### NiH (rock salt): finding the share of Ni replaced by Co that gives the wanted maximum atomic spin moment

Question: at which share of Ni replaced by Co does the maximum atomic spin moment of NiH (rock salt) reach 0.98 μB, within 0.03 μB? Calculations with LDA (VWN) in FLEUR MaX-R8.1 are used to find out. The crystal structures were relaxed beforehand with PBEsol. We can set up runs at 25, 50, 75 and 100 % and at no other setting.

Run 1, at 50 %, yields 0.93 μB. The value is below the target. To learn the direction, 25 % is tried next and gives 0.52 μB. Since the value moved away from the target, 75 % on the opposite side is tried: 1.00 μB. That is within the tolerance of the target, so the search stops here.